The question was at which biaxial strain in the (0001) plane the strain normal to the plane of Si3Ge (P3m1) would reach 1.6 %, within 0.2 %, and we answered it with Tersoff calculations in LAMMPS. Only the settings -3, -1.5, +1.5 and +3 % are admissible for the calculations.

We opened with a run at +3 %. It returned −1.4 %. At this point the value was too low. We knew that a crystal that is stretched in a plane usually gets thinner across it, so we moved to −1.5 %, which gave 0.8 %.

We drew a straight line through the last two points, which hit the target near −3.1 %. We ran at −3 %, the closest setting we had, and got 1.7 %. That fell inside the tolerance, and we were done after three runs.

The table below lists every run described above, in the order they were made.

| strain (%) | normal strain (%) |
|---|---|
| 3 | −1.4 |
| −1.5 | 0.8 |
| −3 | 1.7 |